Find one of 11 crystals of four elements whose volume per atom is 10.543 Å³, within 0.600 Å³. You compute the candidates one after another using PET-OMAD-S+D3(BJ) in UPET 0.3.1. Here is the known mean atomic mass of each candidate.

\begin{tabular}{lr}
\hline
candidate & mean atomic mass (u) \\
\hline
Zn3AlGaN4 (Cc) & 39 \\
Cd3Bi2S2Cl8 (C2/m) & 74 \\
H4CSN2 (Pnma) & 10 \\
Al2In2AsP3 (Amm2) & 56 \\
GaB4As2N3 (Cm) & 30 \\
YSc2Al2N5 (Cm) & 30 \\
ZrSiGeN4 (Pm) & 35 \\
CsKNiF6 (F-43m) & 38 \\
AlGaIn2N4 (R3m) & 48 \\
Y2Al3BN6 (Cm) & 29 \\
AlInSbP (Pm) & 74 \\
\hline
\end{tabular}

Earlier results for crystals of four elements show that a higher mean atomic mass mostly goes with a larger volume per atom. We use this to choose the next candidate.

1. You start with Zn3AlGaN4, which gives 13.839 Å³.
2. The value is too high. Next is Y2Al3BN6, whose mean atomic mass of 29 u is lower, and the result is 11.400 Å³.
3. To bring the value down, you take H4CSN2, with a lower mean atomic mass (10 u), and obtain 10.195 Å³.

That matches the target of 10.543 Å³, and the search ends after three runs.